For Sn2SeS3 (C2), the share of Sn replaced by Ge is sought at which the static permittivity equals 10.16 within a tolerance of 0.05. The calculations use PBEsol in the unnamed plane-wave code. At settings other than 0, 25, 50, 75 and 100 %, no runs could be done.

Starting at 100 %, one obtains 9.76. The value from the first run is too low, and that run used the extreme setting. Accordingly, the search continues on the one remaining side with 75 %, which gives 10.02.

A linear estimate from the last two results places the target near 62 %. The run is made at 50 %, the closest available setting, and yields 10.25. The target of 10.16 falls between the results for 50 % and 75 %, two adjacent settings, and outside the tolerance of both. The result for 50 %, 10.25, is the closer. Connecting the two results by a straight line gives about 60 % as the point where the target is reached.

The runs described above are listed below in the order in which they were carried out.

| share replaced (%) | static relative permittivity |
|---|---|
| 100 | 9.76 |
| 75 | 10.02 |
| 50 | 10.25 |